## The Debye temperature of crystals of space group Pmm2 that contain phosphorus and how to select by it

We want to find, among 8 crystals of space group Pmm2 that contain phosphorus, a crystal with a Debye temperature of 316.06 K, allowing 9.00 K either way. The Debye temperature is calculated one candidate after another with LDA in CP2K.

The table below lists, for each candidate, the mean nearest-neighbour distance obtained in earlier calculations.

```
candidate     mean nearest-neighbour distance (Å)
B4SbAsP2                                   2.0099
In4Sb3P                                    2.6695
Al3BAs2P2                                  2.2694
Al4SbAsP2                                  2.4149
Al2In2SbAsP2                               2.4674
GaInAsP                                    2.4338
AlInAsP                                    2.4328
In3BAs2P2                                  2.2974
```

For crystals of space group Pmm2 that contain phosphorus, earlier results indicate that mean nearest-neighbour distance and Debye temperature mostly run against each other. A larger mean nearest-neighbour distance tends to mean a smaller value of Debye temperature, and we let this steer the search.

1. Beginning with Al3BAs2P2, we find 498.64 K.
2. Since the result is too high, we choose Al2In2SbAsP2, whose mean nearest-neighbour distance of 2.4674 Å is larger. The calculation gives 314.42 K.

We have therefore found the crystal we were looking for, after two runs in total.